We search 11 crystals of the Cu3Au type that contain silver for one with a linear thermal expansion coefficient at 300 K of 38.71 ×10⁻⁶/K, within 0.40 ×10⁻⁶/K, and calculate the linear thermal expansion coefficient at 300 K with PET-OMAD-S in UPET for one candidate at a time. Earlier calculations provide the bulk modulus of each candidate, listed below.

| candidate | bulk modulus (GPa) |
|---|---|
| MgAg3 | 89.3 |
| Li3Ag | 24.9 |
| Ag3Au | 122.8 |
| Ag3Pt | 144.6 |
| InAg3 | 93.9 |
| Ag3Pb | 77.1 |
| AgPd3 | 158.3 |
| Ag3Rh | 145.8 |
| AlAg3 | 106.3 |
| AgMo3 | 231.1 |
| AgAu3 | 145.2 |

The choice follows a trend from earlier results for crystals of the Cu3Au type that contain silver: where the bulk modulus is higher, the linear thermal expansion coefficient at 300 K is mostly smaller. We start with AgAu3, which gives 15.99 ×10⁻⁶/K. To bring the value up, we take Li3Ag, a crystal with a lower bulk modulus of 24.9 GPa. The result is 38.65 ×10⁻⁶/K. This is the crystal in question, and the search ends after two runs.